This section searches for the pressure that gives ZnS (zinc blende) a band gap of 4.32 eV, with a tolerance of 0.02 eV. All runs use PBE0@PBE, as implemented in GPAW 26.7.0. The geometries were taken from an earlier relaxation with PBEsol. Calculations are available only at 0, 1.5, 3, 4.5 and 6 GPa.

The search begins at 0 GPa, with a result of 4.15 eV. Settings on only one side remain after the first run, at an extreme setting, returned a value that is too low. Running 3 GPa next gives 4.33 eV. The target value 4.32 eV is reached within the tolerance, which ends the search. Interpolation between the runs places exactly 4.32 eV at about 2.83 GPa.